The volume per atom of NaYZr2O6 (Amm2) was calculated with the unnamed code at the r2SCAN+D3(BJ) level for several values of the pressure, until a value of 13.72 Å³ was reached within 0.03 Å³. No runs are possible at settings other than 0, 1.5, 3 and 6 GPa.

A first run at 0 GPa gave 13.85 Å³. The value obtained so far was too high. Since pressure lowers the volume per atom, the search moved to 1.5 GPa, which gave 13.70 Å³.

Agreement within the tolerance was thereby reached after two runs, and the search was ended. Interpolation between the runs places a value of exactly 13.72 Å³ at about 1.30 GPa.